# Screening crystals that contain zirconium by their formation energy

The target is a formation energy of -1.718 eV/atom, with a tolerance of 0.100 eV/atom. There are 10 crystals that contain zirconium to choose from. We calculate them one at a time, with PBEsol in GPAW 26.7.0. Each candidate has a known mean atomic mass. The following table lists them.

```json
[
  {"candidate": "ZrCoBi", "structure": "half-Heusler", "mean atomic mass (u)": 119.71},
  {"candidate": "ZrHfTi2O8", "structure": "Cmm2", "mean atomic mass (u)": 41.12},
  {"candidate": "ZrHfSn2O8", "structure": "I-4", "mean atomic mass (u)": 52.93},
  {"candidate": "BaSrZrSnO6", "structure": "F-43m", "mean atomic mass (u)": 53.09},
  {"candidate": "Zr2SiGeO8", "structure": "I-4", "mean atomic mass (u)": 34.26},
  {"candidate": "ZrTe2", "structure": "Fd-3m", "mean atomic mass (u)": 115.47},
  {"candidate": "Cs4ZrHfIBr11", "structure": "Cm", "mean atomic mass (u)": 100.40},
  {"candidate": "Zr3Hf2Pb", "structure": "P-6m2", "mean atomic mass (u)": 139.64},
  {"candidate": "ZrTiTa12", "structure": "R-3", "mean atomic mass (u)": 165.04},
  {"candidate": "ZrHf2N4", "structure": "spinel", "mean atomic mass (u)": 72.03}
]
```

Here is a useful pattern from earlier results. Among crystals that contain zirconium, the formation energy is mostly higher when the mean atomic mass is higher. This guides the search.

We start with Zr3Hf2Pb. The calculation gives -0.067 eV/atom.

The result is above what we want. We turn to ZrHf2N4, which has a lower mean atomic mass of 72.03 u. Its calculation gives -1.686 eV/atom.

Here we have found the crystal we were looking for. No more candidates need checking.